## Search over share of Zn replaced by Mg for a target volume per atom of ZnSiN2 (R3m)

The aim is to find the share of Zn replaced by Mg at which ZnSiN2 (R3m) has a volume per atom of 10.57 Å³, within 0.01 Å³. Each run is a PET-OMat-S+D3(BJ) calculation in UPET 0.3.1. Calculations are limited to 0, 33.3, 66.7 and 100 %.

The search begins at 66.7 %, which gives 10.66 Å³. This is above the target. One run does not show which way to go, so a second run is made at 33.3 %. It gives 10.57 Å³. This is within the tolerance, and the search ends after two runs.